Screening crystals that contain molybdenum for a target elastic constant C11

To find a crystal among 11 crystals that contain molybdenum with an elastic constant C11 of 326.2 GPa, within 6.0 GPa, the candidates were calculated one by one with PET-OMAD-S, using UPET. For each candidate, the formation energy from earlier calculations is collected in the table below.

| candidate | structure | formation energy (eV/atom) |
|---|---|---|
| TaMoN2 | P4/mmm | -0.70 |
| TiMoC2 | P4/mmm | -0.49 |
| Ti2MoN3 | P-3m1 | -1.41 |
| TaV4Mo | F-43m | -0.06 |
| Mo2Si5C7 | R3m | 0.00 |
| TiMoN2 | R-3m | -1.13 |
| MoSiGe | I4mm | -0.40 |
| MoB | I4_1/amd | -0.56 |
| ReMo | P3m1 | 0.21 |
| Mo2SiC | P-6m2 | -0.24 |
| HfVMoC2 | R3m | -0.50 |

In selecting candidates, I relied on the trend found earlier for crystals that contain molybdenum: those with a higher formation energy mostly showed a lower elastic constant C11.

The first candidate was MoSiGe, whose elastic constant C11 came out as 338.9 GPa. To bring the value down, the search moved to a higher formation energy: Mo2SiC, with -0.24 eV/atom, gave 387.8 GPa. The result for Mo2SiC moved away from the target, against the rule of thumb, which showed that the formation energy was not all that mattered. The search was continued. Since the result was too high, the next candidate was chosen with a higher formation energy. This was ReMo (0.21 eV/atom), which gave 325.0 GPa. It was thus the crystal the search had aimed at, and no further candidates were examined.